Search over biaxial strain in the (110) plane for a target density of NaTaSO2 (P4/mmm)

The aim was to find the biaxial strain in the (110) plane that brings the density of NaTaSO2 (P4/mmm) to 6.054 g/cm³, within 0.020 g/cm³. I calculated it with LDA in VASP. I can only run the calculation at the following settings: -2, -1, 0, +1 and +2 %.

The first run, at 0 %, gives 5.961 g/cm³. So far the value is too low. Since stretching a crystal usually lowers its density, I moved to -1 %, which gives 6.042 g/cm³. I stopped here: -1 % gives 6.042 g/cm³, which meets the target.